### Finding the biaxial strain in the (11-20) plane that gives GeTe (R3m) a wanted band gap

Using GLLB-SC in GPAW 26.7.0, the band gap of GeTe (R3m) is calculated at several values of the biaxial strain in the (11-20) plane until it comes to 0.460 eV, within 0.020 eV. Structural relaxation was done first, with PBEsol, and the calculations here were run on the resulting structures. The calculations are limited to -1.5, -1, -0.5 and 0 %, and no other settings are possible.

Run 1 is at 0 %. It gives 0.727 eV. First run: extreme setting, value too high. Only the settings on one side remain, so -1 % comes next. Result: 0.505 eV. The direction was right but the step too small. A run at -1.5 % gives 0.395 eV. The best that the available settings offer is -1 %, with 0.505 eV, and that is still outside the tolerance. The target 0.460 eV lies between the results for the neighbouring settings -1.5 % and -1 %. A straight line through those two results crosses the target at about -1.20 %.